Target: mean nearest-neighbour distance of Ag5Ge2 (R-3m) at 2.645 Å ± 0.001 Å. Variable: biaxial strain in the (10-10) plane. Method PBEsol, program VASP 6.6.1. Runs are available only at -1, -0.5, 0, +0.5 and +1 %.

The first calculation, at 0 %, gives 2.659 Å. −1 % was chosen next because stretching a crystal usually moves its atoms apart and the value so far is too high. It gives 2.645 Å. That meets the tolerance. No further runs needed.